Working out the biaxial strain in the (010) plane needed for a given minimum direct gap in TaVO5 (P2_1/m)

The question was at which biaxial strain in the (010) plane the minimum direct gap of TaVO5 (P2_1/m) would reach 1.60 eV, within 0.01 eV, and we answered it with PBEsol calculations in SIESTA. Before any of this, the crystal structures had been relaxed with r2SCAN. Only the settings -3, -1.5, 0, +1.5 and +3 % are admissible for the calculations.

At +3 %, the starting point, the calculation gave 1.78 eV. That first run, at the outermost setting, gave a value that was too high. Nothing lay past it, so we went the other way to +1.5 %, and the result was 1.74 eV. Joining the last two results with a straight line pointed to about -3.7 % for the target. The run at -3 %, the nearest available setting, gave 1.56 eV. A straight line through the last two runs reached the target at about -2.0 %. The nearest setting available was -1.5 %, and it gave 1.60 eV. That was within the tolerance, so we stopped there.